The aim was to find which of 9 crystals that contain silver has a density of 5.206 g/cm³ to within 0.200 g/cm³. Candidates were calculated one after another with SIESTA at the LDA level.

The mean atomic mass of each candidate, which is already known, is listed in the following table.

\begin{tabular}{lrr}
\hline
candidate & structure & mean atomic mass (u) \\
\hline
NaAgSe & P4/nmm & 69.94 \\
NiAg4 & I4/m & 98.03 \\
RbY2AgF8 & P2\_1/m & 43.59 \\
AlAgS2 & P3m1 & 49.74 \\
AgNbO3 & P4/mbm & 49.75 \\
In2CuAg & P-6m2 & 100.26 \\
InAg & WC type & 111.34 \\
InAgTeSe & I2\_12\_12\_1 & 107.32 \\
AgW3 & Fm-3m & 164.85 \\
\hline
\end{tabular}

Among crystals that contain silver, a higher mean atomic mass has been found in earlier results to go mostly with a higher density, and the selection was guided accordingly. Initially, InAg was calculated, and its density was found to be 9.578 g/cm³. The result lay above the target. Accordingly, a candidate with a lower mean atomic mass was selected, namely NaAgSe (69.94 u), which gave 5.296 g/cm³. With this value, the crystal sought was found, and no further candidates were examined.